## Pressure required for a given band gap of Li3P (P6_3/mmc)

Question: at which pressure does the band gap of Li3P (P6_3/mmc) reach 1.06 eV, within 0.02 eV? Calculations with HSE06@PBE in GPAW 26.7.0 are used to answer it. Structural relaxation was done in advance, with r2SCAN. The settings at which a run can be performed are 0, 3, 6, 9 and 12 GPa, and no intermediate values are available.

Starting point: 6 GPa, with a result of 1.13 eV. This is above the target. One run does not show which direction lowers the value, so a second run is made at 0 GPa. It gives 1.33 eV.

A straight line through the last two runs reaches the target at about 8.1 GPa. The nearest available setting is 9 GPa, which gives 1.05 eV. With this result inside the tolerance of the target, the search is complete.